Question: which of 12 crystals of space group I4/mcm has a mean nearest-neighbour distance of 2.481 Å, within 0.040 Å? The mean nearest-neighbour distance is calculated for one candidate at a time with r2SCAN in VASP 6.6.1. Known values of mean atomic mass for all candidates are given in the following table.

```
candidate  mean atomic mass (u)
InP                          73
SrZrO3                       45
BaPbO3                       79
InTlS2                       96
NiMo2                        84
NaN3                         16
GaTlS2                       85
KHF2                         20
GaInO3                       47
HfPbO3                       87
RuSn2                       113
Pd2B                         75
```

As earlier results for crystals of space group I4/mcm show, a higher mean atomic mass usually means a larger mean nearest-neighbour distance. Candidates are chosen with this in mind.

1. First up is GaInO3, at 1.990 Å.
2. The value is below target. A higher mean atomic mass should help, so NiMo2 (mean atomic mass 84 u) was run next and gives 2.485 Å.

Target of 2.481 Å met. This crystal is the one the search was after.